At which biaxial strain in the (010) plane does the volume per atom of TaReTe2S2 (Imm2) reach 22.63 Å³, within 0.05 Å³? Calculations with PBEsol in VASP should answer this. The available settings are -1.5, 0, +1.5 and +3 %, and no others.

We start at +3 % and get 22.78 Å³. The value so far is too high. Since stretching a crystal usually gives it more volume, the next setting to try is 0 %. It gives 22.22 Å³. The last two runs, joined by a straight line, point to about +2.2 %. So the next run is at +1.5 %, the nearest setting available, and it gives 22.51 Å³. No available setting hits 22.63 Å³. It lies between the results of the neighbouring settings +1.5 % and +3 %, and both miss the tolerance. Closest is +1.5 % at 22.51 Å³. By linear interpolation, the target would be reached at about +2.2 %.